**A search through crystals of space group R-3m that contain selenium for a given bulk modulus**

Calculations with PET-OMat-S in UPET 0.3.1, one candidate at a time, are used to find which of 13 crystals of space group R-3m that contain selenium has a bulk modulus of 60 GPa, allowing 1 GPa.

The table below gathers the volume per atom of each candidate, taken from earlier calculations.

```
candidate    volume per atom (Å³)
Ge5Se4S                    22.215
NaAsSe2                    23.699
Y4Se3                      25.869
SnSb2Te2Se2                28.994
HgAsSe2                    23.853
Pb5Se4S                    29.413
RbBiSe2                    33.040
CdSnSeS                    24.408
PtSn3Se2S6                 24.600
Mg3ZnSe4                   20.551
Sn5Se4S                    27.192
Pb5SeS4                    27.629
Bi2TeSe                    30.467
```

For crystals of space group R-3m that contain selenium, previous calculations show that those with a larger volume per atom usually have a lower bulk modulus, and the search makes use of this trend. The first candidate is Sn5Se4S, and its bulk modulus comes out at 49 GPa. The value lies below the target. A smaller volume per atom is needed, and NaAsSe2, with 23.699 Å³, gives 40 GPa. Contrary to the rule of thumb, NaAsSe2 lands further from the target, a reminder that the volume per atom does not tell the whole story. The search continues from here. Being too low, the result points towards a smaller volume per atom, so Mg3ZnSe4 is tried next. Its volume per atom is 20.551 Å³, and it yields 60 GPa. The result sits close enough to the target to settle the matter, and the search ends with this crystal after three runs.